Runs with PBE in GPAW 26.7.0 are used to find the biaxial strain in the (001) plane at which the density of NaMgAs (P4/nmm) equals 2.84 g/cm³ within 0.01 g/cm³. Calculations are available only at the following settings: -2.4, -1.2, 0, +1.2 and +2.4 %.

Starting at 0 %, the run gives 2.89 g/cm³. The value so far is too high. Since stretching a crystal usually lowers its density, the next run moves to +1.2 %, which gives 2.84 g/cm³. After two runs, the setting +1.2 % gives 2.84 g/cm³ and meets the target of 2.84 g/cm³.